The aim was to find the pressure at which the lattice parameter b of Si3GeO8 (Immm) reached 6.003 Å, within 0.003 Å. This was answered with MACE-MPA-0 calculations in MACE. The set of settings was fixed in advance at 0, 2, 4, 6 and 8 GPa, so runs could be made at these values only.

A first run at 0 GPa gave 6.063 Å. The next setting, 4 GPa, was chosen on the side indicated by the fact that pressure usually shortens the lattice parameters, as the value so far was too high. It gave 6.026 Å. From the last two runs, a linear estimate pointed to about 6.5 GPa. At 6 GPa, the nearest setting available, the result was 6.009 Å. The step had helped but fell short, and a run further on at 8 GPa gave 5.993 Å. No setting met the tolerance. The target of 6.003 Å lay between the results for the neighbouring settings 6 GPa and 8 GPa, but neither was close enough. The closer of the two was 6 GPa, with 6.009 Å. A straight line between the two results reached the target at about 6.8 GPa.